The task is to find, among 8 crystals of space group Im-3m, one with a Young's modulus of 253 GPa within 9 GPa. The Young's modulus is calculated with PBE in the unnamed code, candidate by candidate. Known formation energy of the candidates, from earlier calculations:

```
candidate  formation energy (eV/atom)
Al3Ru4Ge                        -0.57
Li4MgHg3                        -0.31
W3MoO12                         -2.06
Ta4Co7Ge6                       -0.28
Li4Mg3Bi                        -0.20
La4Mg3Zn                        -0.15
Y3ScHg4                         -0.49
AlRu4Ge3                        -0.35
```

Earlier results for crystals of space group Im-3m show that those with a higher formation energy mostly have a lower Young's modulus. This guides the choice. Run 1, W3MoO12: 313 GPa. This is too high, so next is a crystal with a higher formation energy: Y3ScHg4, with -0.49 eV/atom. It gives 71 GPa. The value falls short, so we choose a lower formation energy. Al3Ru4Ge, with -0.57 eV/atom, gives 274 GPa. With all three runs done, the search has not reached its target of 253 GPa. The formation energy sought should fall between -0.57 eV/atom and -0.49 eV/atom, as the results and the search rule indicate, but the untried candidates all lie outside that range. The closest value, 274 GPa, belongs to Al3Ru4Ge.